Screening of crystals that contain hydrogen for a chosen band gap

This search looks through 8 crystals that contain hydrogen for a band gap of 1.90 eV, within 0.20 eV. I ran HSE03 calculations in the unnamed plane-wave code for one candidate after another. The crystal structures were relaxed beforehand with r2SCAN. The table below lists the mean atomic mass of each candidate, which was already known.

| candidate | structure | mean atomic mass (u) |
|---|---|---|
| Ag2HN | R3m | 57.69 |
| K2Na2H4SeS3 | Cm | 25.28 |
| CoHO2 | Pnnm | 22.98 |
| MnHO2 | Pmn2_1 | 21.99 |
| AlHO2 | Pmn2_1 | 15.00 |
| Li2HN | R3m | 7.22 |
| FeHO2 | Pmn2_1 | 22.21 |
| Cu2HN | R3m | 35.53 |

Among crystals that contain hydrogen, earlier results indicate that a higher mean atomic mass usually comes with a smaller band gap. This tells me which candidate to try.

My first calculation was for Li2HN. It gave 3.79 eV.

To bring the value down, I picked MnHO2, with a higher mean atomic mass (21.99 u), and got 1.91 eV.

With this result inside the tolerance, I have found the crystal, after two runs.